# Locating a crystal with a chosen transverse speed of sound among crystals that contain antimony

Our target is a transverse speed of sound of 2.512 km/s, within 0.050 km/s, among 11 crystals that contain antimony. Candidates are calculated one at a time with PBEsol in CP2K 2026.2.

The mean atomic mass is already known for every candidate and is listed below.

\begin{tabular}{lrr}
\hline
candidate & structure & mean atomic mass (u) \\
\hline
GaAlSb2 & R3m & 85.1 \\
Rh2Sb & antifluorite & 109.2 \\
VRuSb & half-Heusler & 91.3 \\
Bi2SbTe3 & P-3m1 & 153.8 \\
LuNiSb & half-Heusler & 118.5 \\
Al4SbAs3 & P-43m & 56.8 \\
BiSb6As & R3m & 126.8 \\
InSb & zinc blende & 118.3 \\
In4Sb3P & P-43m & 106.9 \\
La4BiSb3 & Pm-3m & 141.2 \\
Al4SbAs3 & I-42m & 56.8 \\
\hline
\end{tabular}

Earlier results for crystals that contain antimony show that those with a higher mean atomic mass mostly have a lower transverse speed of sound, and we use this to guide the choice among them.

The first candidate is Rh2Sb, with a transverse speed of sound of 2.241 km/s. The value lies below the target, so we move to VRuSb, whose lower mean atomic mass of 91.3 u should help. It gives 2.373 km/s. This is too low, so we turn to a crystal with a lower mean atomic mass: Al4SbAs3 (P-43m), whose mean atomic mass is 56.8 u. It gives 3.078 km/s. From a linear estimate based on the last two results, the target corresponds to a mean atomic mass near 84.5 u. The closest remaining candidate is GaAlSb2 (85.1 u), which yields 2.484 km/s. This meets the target of 2.512 km/s within the tolerance, so the search ends with this crystal.